Looking through crystals that contain sulfur for a target density

Which of 15 crystals that contain sulfur has a density of 4.2 g/cm³, within 0.1 g/cm³? We calculate the density with vdW-DF-cx in SIESTA 5.4.2, one candidate at a time.

We already have the mean atomic mass for all candidates, as listed below.

| candidate | structure | mean atomic mass (u) |
|---|---|---|
| TaWS4 | P-3m1 | 82.17 |
| Sn3TeSe4S | Cm | 92.41 |
| Ag3SI | R3 | 96.51 |
| NbS2 | CdI2 type | 52.34 |
| TaMo3TeS7 | Cm | 68.40 |
| Mg2SeS | R3m | 39.91 |
| Zn3Cd3Te2Se2S2 | Pm | 84.22 |
| TiWSe2S2 | P3m1 | 75.63 |
| ZnCuAgSnS4 | I-4 | 60.47 |
| Cs2Y2Hg2Se3S3 | Cm | 98.16 |
| Zn5TeSeS3 | Imm2 | 62.97 |
| TaAgS2 | P6_3mc | 88.23 |
| Cd6TeSe2S3 | P31m | 88.02 |
| ZrS2 | P4_2/nmc | 51.78 |
| ZnPbS2 | P-6m2 | 84.17 |

We can narrow the search with a trend seen in earlier results for crystals that contain sulfur: those with a higher mean atomic mass mostly also have a higher density.

A first calculation for ZnPbS2 gives 5.1 g/cm³. The value lies above the target. We therefore choose a crystal with a lower mean atomic mass, namely TiWSe2S2 (75.63 u), which gives 6.5 g/cm³. The result for TiWSe2S2 went the wrong way, despite the rule of thumb. The mean atomic mass alone does not settle the question, so we keep searching. Since the result is above the target, we look for a lower mean atomic mass. ZrS2, at 51.78 u, gives 4.2 g/cm³. Since this is close enough to 4.2 g/cm³, we have found the crystal and stop here after three runs.